For AlAs (wurtzite), the biaxial strain in the (10-10) plane is to be found at which the density comes to 3.948 g/cm³, with a tolerance of 0.007 g/cm³. The runs are done with GFN1-xTB in tblite. No settings other than -3, -2, -1 and 0 % are accessible for the runs.

First, 0 % is tried. This gives 3.901 g/cm³.

Because stretching a crystal usually lowers its density, a value that is too low indicates on which side the next setting should lie. The setting -1 % was taken and yielded 3.945 g/cm³. With this, the target of 3.948 g/cm³ is met within the tolerance, and the search is ended.